# Screening crystals that contain bismuth for a target minimum direct gap

The question is which of 11 crystals that contain bismuth has a minimum direct gap of 0.675 eV, within 0.090 eV. The minimum direct gap is calculated with PBEsol in SIESTA, one candidate after the other. Earlier calculations give the formation energy of every candidate. The values are listed below.

| candidate | formation energy (eV/atom) |
|---|---|
| Li3Bi (P6_3/mmc) | -0.54 |
| TaBiO4 (Cmmm) | -2.24 |
| NaLi2Bi (Heusler) | -0.53 |
| Li3BiO4 (I-42m) | -1.53 |
| Ta2AgBiO7 (P4/mmm) | -2.03 |
| ScBiO3 (R3c) | -2.59 |
| Sr2TaBiO6 (I4/m) | -2.70 |
| BiCN2F (Cmcm) | -0.56 |
| CaMg2Bi2 (P-3m1) | -0.57 |
| ScAl2BiO6 (I-42m) | -2.73 |
| ScGaBi2O6 (R-3) | -2.12 |

The search relies on a rule for crystals that contain bismuth. From earlier results, those with a higher formation energy mostly show a smaller minimum direct gap.

1. The search begins with ScGaBi2O6, which gives 2.455 eV.
2. Above the target, so we move to a higher formation energy. NaLi2Bi has -0.53 eV/atom and gives 0.462 eV.
3. A linear estimate from the last two results gives a formation energy of about -0.70 eV/atom. The closest remaining candidate is CaMg2Bi2, at -0.57 eV/atom. The result is 0.490 eV.
4. Below the target, so we move to a lower formation energy. Li3BiO4 has -1.53 eV/atom and gives 1.282 eV.

The search ends without a match. Based on the results so far and the search rule, the wanted crystal should have a formation energy between -1.53 eV/atom and -0.57 eV/atom. No untried candidate has a formation energy in that range. The closest result was for CaMg2Bi2, with 0.490 eV.